## Finding a crystal with a chosen effective hole mass among crystals of four elements

Which of these 9 crystals of four elements has an effective hole mass of 0.74 mₑ, within 0.03 mₑ? We find out by running PBE+D3(BJ) in CP2K on one candidate at a time. Before these calculations, we relax the crystal structures with a different method, PBEsol. We know the band gap of every candidate from earlier calculations. The table shows them.

| candidate | structure | band gap (eV) |
|---|---|---|
| ZnCd3HgTe5 | Cm | 0.476 |
| AlIn4AsP4 | Imm2 | 0.788 |
| Al3In2BN6 | P1 | 2.361 |
| AlGa5As2P4 | Cm | 1.356 |
| AlGa2As2P | I-4m2 | 1.330 |
| Zn2SiGeN4 | Pc | 2.757 |
| Mg2Cd2HgSe5 | R3m | 0.476 |
| LaAl2BiO6 | P4/nbm | 2.786 |
| Al6GaInAs8 | P1 | 1.261 |

Among crystals of four elements, a larger band gap mostly goes with a larger effective hole mass, judging by earlier results. That guides our choice here. We begin with AlIn4AsP4 and get 0.15 mₑ. Since we're below the target, we try AlGa5As2P4, with its larger band gap of 1.356 eV. It gives 0.19 mₑ. The result is below the target, so we go for a larger band gap. With Zn2SiGeN4, at 2.757 eV, we get 0.73 mₑ. We hit the target with Zn2SiGeN4, at 0.73 mₑ, after three runs.